For AlB7N8 (P-6m2), the pressure giving a band gap of 1.896 eV within 0.040 eV is located by calculations with LDA in GPAW 26.7.0. The crystal structures had been relaxed beforehand with PBE+D3(BJ). Runs can be performed at 0, 1.5, 3 and 6 GPa, and at no other setting.

A first calculation at 6 GPa gives 1.609 eV. The first run used the extreme setting at one end of the available range, and its value was already too low. Only settings on one side of it could therefore raise the value, and the next run used 3 GPa, which gave 1.894 eV. This is within the tolerance, and the search was stopped after two runs.